We look for the biaxial strain in the (001) plane at which the minimum direct gap of YAlO3 (Imma) reaches 6.341 eV, within 0.010 eV, using HSE06@PBE in GPAW. Structural relaxation was done separately, with PBEsol. We can run at -2, -1, 0, +1 and +2 % only.

The first run, at -1 %, gives 6.235 eV. Since the result falls short and a single run cannot show the direction, we probe 0 %. The result is 6.299 eV. Linearly, the last two runs point to about +0.7 %. Running at +1 %, the nearest available, yields 6.346 eV. Since this falls within the tolerance, no further run is needed.

Each of the runs just described is listed below, in the order in which it was made.

```
strain (%)  minimum direct gap (eV)
-1                            6.235
0                             6.299
1                             6.346
```